At which biaxial strain in the (001) plane does the density of Hf2Ti2CN3 (Cm) come to 9.69 g/cm³, within 0.02 g/cm³? This was determined from PBE calculations in SIESTA. Calculations can be carried out at -0.8, 0, +0.8 and +1.6 % only.

The first run, at 0 %, gives 9.58 g/cm³. The value so far is too low. Since stretching a crystal usually lowers its density, the next run uses -0.8 %, which gives 9.69 g/cm³. That lies within the tolerance, and no further runs were needed.